Among 11 crystals that contain tin, we searched for one with a volume per atom of 16.01 Å³ to within 0.40 Å³. Each candidate was calculated in turn with r2SCAN as implemented in GPAW 26.7.0.

The following table lists the mean atomic mass, which is known for every candidate.

| candidate | structure | mean atomic mass (u) |
|---|---|---|
| CsSnIBr2 | Amm2 | 107.7 |
| Si6GeSn | R3m | 45.0 |
| SnC | wurtzite | 65.4 |
| InCu3Ag2Sn2 | Pm | 94.8 |
| SnC | R-3m | 65.4 |
| Cd2GeSnAsP3 | P1 | 73.0 |
| Sr2TiSnO6 | P4/mmm | 43.8 |
| SrPtSn3 | I4mm | 127.8 |
| NiCu2Sn | P-6m2 | 76.1 |
| Si2GeSnO8 | P1 | 31.3 |
| Nb3Sn | Pm-3n | 99.4 |

Among crystals that contain tin, a higher mean atomic mass mostly goes with a larger volume per atom, according to earlier results. We use this to guide the search.

The first calculation, for Nb3Sn, gave 18.64 Å³. To lower the result, the next candidate needed a lower mean atomic mass. InCu3Ag2Sn2, with 94.8 u, gave 18.00 Å³. Since the value was above the target, we chose a crystal with a lower mean atomic mass. The choice was NiCu2Sn, at 76.1 u, which gave 15.71 Å³. It is therefore the crystal that was looked for. The search required three runs.